Which of these 9 crystals that contain sodium has a band gap of 0.782 eV, within 0.100 eV? I calculated the band gap with PBEsol in Quantum ESPRESSO 7.5, one candidate at a time. Structure relaxation was done earlier with PBE, and I kept those structures here.

The candidates, with their known mean atomic mass:

```
candidate	structure	mean atomic mass (u)
NaInO	P4/mmm	51.3
Cs2NaLiSiO4	P1	43.1
Na4PtO4	I4/m	39.0
NaZr2BiO6	P4mm	51.0
NaC	I4_1/acd	17.5
Na2CO3	C2/m	17.7
NaLaZr2O6	Fm-3m	44.0
NaGe	I4_1/acd	47.8
NaSi	I4_1/acd	25.5
```

I chose the next candidate using a trend from earlier results for crystals that contain sodium: where the mean atomic mass is higher, the band gap is mostly smaller.

1. The first candidate is NaC, and its band gap comes out as 3.274 eV.
2. Above the target, so I went to a higher mean atomic mass. Na4PtO4 (39.0 u) gives 0.000 eV.
3. Below the target, so I went to a lower mean atomic mass. NaSi (25.5 u) gives 0.780 eV.

That matches the target of 0.782 eV within the tolerance, so this crystal is the one, found after three runs.